On the biaxial strain in the (100) plane required for a given minimum direct gap of Si3Ge3N8 (Cc)

Calculations with PBEsol, performed in Quantum ESPRESSO, are used to determine the biaxial strain in the (100) plane at which Si3Ge3N8 (Cc) attains a minimum direct gap of 3.45 eV, to within 0.01 eV. The set of settings at which calculations were possible is limited to -1.5, -1, -0.5 and 0 %.

Calculated at 0 %, the value is 3.41 eV. A value that is too low at an extreme setting leaves only one direction open. Accordingly, -1 % was examined next, and it gave 3.48 eV. Drawing a straight line through the two most recent results suggests about -0.57 %. The run is therefore made at -0.5 %, the nearest available setting, and yields 3.45 eV. The target is thus reached within the tolerance, and the search ends here.

The runs described above are collected in the following table, in the order in which they were carried out.

| strain (%) | minimum direct gap (eV) |
|---|---|
| 0 | 3.41 |
| -1 | 3.48 |
| -0.5 | 3.45 |